At which pressure does the lattice parameter b of InB7N8 (Amm2) reach 12.8355 Å, within 0.0500 Å? Calculations with rev-vdW-DF2 in VASP answer this. Only the values 0, 1, 2 and 4 GPa can be sampled in the calculations.

At 0 GPa, the first run gives 13.1514 Å. The value is too high at this point. We moved to 2 GPa, since pressure usually shortens the lattice parameters. The new value is 12.5754 Å.

The last two runs, joined by a straight line, point to about 1.1 GPa. At 1 GPa, the nearest available setting, the result is 12.8257 Å. This is within the tolerance of the target. The search ends here.